# Solving for the pressure at which Ba2TaBiO6 (R-3) reaches a target density

The question is at which pressure the density of Ba2TaBiO6 (R-3) reaches 8.282 g/cm³. A tolerance of 0.050 g/cm³ is allowed. Calculations with r2SCAN in the unnamed plane-wave code answer it. Only the following settings can be computed: 0, 5, 10, 15 and 20 GPa.

The search begins at 0 GPa. This gives 8.005 g/cm³. The value so far is too low. We know that pressure raises the density. The next setting is therefore 5 GPa. It gives 8.283 g/cm³.

That lies within the tolerance. The search took two runs. An interpolation between the runs puts exactly 8.282 g/cm³ at about 4.98 GPa.